Using HSE06 in VASP, we looked for the biaxial strain in the (001) plane at which the minimum direct gap of ScIn3N4 (Pm-3m) comes to 2.380 eV, allowing a deviation of 0.020 eV. We took structures that had already been relaxed with PBEsol. Calculations are available only at -4.5, -3, -1.5 and 0 %, so the answer is limited to these settings.

Starting at -1.5 %, we obtain 2.055 eV.

That falls short of the target. To learn which way to move, we ran a second calculation at -4.5 %, with a result of 2.385 eV. The result falls within the tolerance, so no further runs are needed. In total the search took two runs.